Calculations with r2SCAN, carried out in VASP for one candidate after another, are used to find which of 15 crystals of four elements has an effective hole mass of 1.716 mₑ within 0.060 mₑ.

Values of the minimum direct gap, known from earlier calculations, are available for all candidates and are gathered below.

```json
[
  {"candidate": "YTaNi2Sn2 (R3m)", "minimum direct gap (eV)": 0.9},
  {"candidate": "La2Ag2Si3O10 (I4/mmm)", "minimum direct gap (eV)": 1.9},
  {"candidate": "KHf2BiO6 (Amm2)", "minimum direct gap (eV)": 4.4},
  {"candidate": "Sc2BeP2S (P-6m2)", "minimum direct gap (eV)": 1.5},
  {"candidate": "Sc3Ga3In2N8 (Pm)", "minimum direct gap (eV)": 1.7},
  {"candidate": "KLaZr2O6 (Amm2)", "minimum direct gap (eV)": 4.0},
  {"candidate": "Li2AlGaSe4 (I-4)", "minimum direct gap (eV)": 3.2},
  {"candidate": "AlGa2InO6 (R3)", "minimum direct gap (eV)": 3.6},
  {"candidate": "Ba3In2Se3O3 (Imm2)", "minimum direct gap (eV)": 0.8},
  {"candidate": "Al8Sb4As3P (C2)", "minimum direct gap (eV)": 1.5},
  {"candidate": "Pb7Te3Se3S (Cm)", "minimum direct gap (eV)": 0.8},
  {"candidate": "La2MgTiO6 (R-3)", "minimum direct gap (eV)": 3.8},
  {"candidate": "LiAgGeS3 (P2_1)", "minimum direct gap (eV)": 2.2},
  {"candidate": "Rb2Au2I5Cl (Cm)", "minimum direct gap (eV)": 0.8},
  {"candidate": "Si2SnPbO8 (Cmmm)", "minimum direct gap (eV)": 1.6}
]
```

For crystals of four elements, earlier results link a larger minimum direct gap to a larger effective hole mass in most cases. The choice of the next candidate follows this rule.

The first candidate is YTaNi2Sn2, whose effective hole mass comes out at 0.662 mₑ.

Since the value falls short of the target, the search moves to Li2AlGaSe4, whose minimum direct gap of 3.2 eV is larger. Its result is 0.560 mₑ.

Contrary to the rule of thumb, Li2AlGaSe4 lies further from the target than the previous candidate. The minimum direct gap alone does not decide the outcome, and the search goes on. Being too low, the value points to a larger minimum direct gap. Accordingly, KHf2BiO6 (4.4 eV) is calculated next, giving 1.751 mₑ.

Here the target of 1.716 mₑ is met, and the crystal in question has been found after three runs.